A volume per atom of 11.75 Å³, to within 0.70 Å³, is the aim of a search among 13 crystals of four elements. Candidates are calculated one at a time with MACE-MPA-0 in MACE.

Each candidate is listed below with its mean atomic mass, known in advance.

\begin{tabular}{lr}
\hline
candidate & mean atomic mass (u) \\
\hline
Na2IBrO6 (Cm) & 34.9 \\
ScInCdC2 (P-4m2) & 59.2 \\
Li2AlGaO4 (C222\_1) & 21.8 \\
Al2Ga3InAs6 (P3m1) & 69.0 \\
Mg14MnCuO16 (P4/mmm) & 22.3 \\
CdHg3Te2Se2 (Cmm2) & 140.9 \\
Ti3Nb3C2N4 (P3m1) & 41.9 \\
Si2Ge2SnPb (Cm) & 87.9 \\
Mg3ZnHg2O6 (C2) & 53.0 \\
Sr2HfSnO6 (Fm-3m) & 56.8 \\
CdPbTe2O6 (Pm) & 67.1 \\
Ta2Co3PtRu2 (C2/m) & 117.0 \\
HfTiTa2O8 (Immm) & 59.7 \\
\hline
\end{tabular}

Among crystals of four elements, a larger volume per atom is mostly seen where the mean atomic mass is higher, according to earlier results. This guides the selection.

For Si2Ge2SnPb, taken first, the volume per atom is found to be 26.64 Å³. Too high a value is obtained, so the search moves to a lower mean atomic mass. For Li2AlGaO4, with 21.8 u, the result is 11.32 Å³. This crystal is therefore the one sought, and the search is ended.